Finding a target lattice thermal conductivity at 300 K for AlN (wurtzite) by varying the biaxial strain in the (0001) plane

Using PBEsol in GPAW 26.7.0, we calculate the lattice thermal conductivity at 300 K of AlN (wurtzite) at several settings of the biaxial strain in the (0001) plane, looking for the one that gives 339.56 W/(m K) within 6.00 W/(m K). Runs are available at -2, -1, 0, +1 and +2 % and at no other settings.

To begin, we try +1 %. The result is 281.18 W/(m K). The value is below the target, but a single run does not show the direction. A second run at 0 % gives 311.02 W/(m K). A linear estimate from the last two runs points to about -1.0 %. The nearest setting available is -1 %, and there the result is 338.52 W/(m K). We are now close enough to the target of 339.56 W/(m K), and the search is complete after three runs.

Below is the full list of runs from the steps above, kept in the order in which they were made.

| strain (%) | lattice thermal conductivity at 300 K (W/(m K)) |
|---|---|
| 1 | 281.18 |
| 0 | 311.02 |
| -1 | 338.52 |